## Finding the strain along [110] under uniaxial stress that gives Cr3Ir (Pm-3n) a chosen volume per atom

Using PBEsol in VASP 6.6.1, we will search for the strain along [110] under uniaxial stress at which the volume per atom of Cr3Ir (Pm-3n) comes to 12.063 Å³, allowing a deviation of 0.006 Å³. Before you choose, check which settings are available. The calculations exist only for -1.6, -0.8, 0, +0.8 and +1.6 %.

Our first try is at 0 %, and it gives 12.095 Å³.

So far the value is too high. Since stretching a crystal usually gives it more volume, the next setting should lie on the side this points to, so we try -0.8 %. It gives 12.065 Å³. We are now within the tolerance, which ends the search after two runs.